For Nb3AlPtMo3 (Pmm2), the biaxial strain in the (100) plane is varied until the volume per atom reaches 15.714 Å³, within 0.030 Å³. Each value comes from PBEsol in VASP 6.6.1. Runs are only possible at the settings -2.25, -1.5, -0.75 and 0 %.

The search begins at -0.75 %, with a result of 15.771 Å³. Stretching a crystal usually gives it more volume. With the value so far too high, the search continues at -2.25 %, which yields 15.448 Å³.

With the target between -2.25 % and -0.75 %, -1.5 % is the next setting. The result is 15.608 Å³. No setting reaches the target. -1.5 % and -0.75 % are neighbouring settings whose results bracket 15.714 Å³, but neither lies within the tolerance. The closer one is -0.75 %, with 15.771 Å³. A straight line between the two results reaches the target at about -1.01 %.

All runs from this page are collected below in the order they were carried out.

```
strain (%)	volume per atom (Å³)
-0.75	15.771
-2.25	15.448
-1.5	15.608
```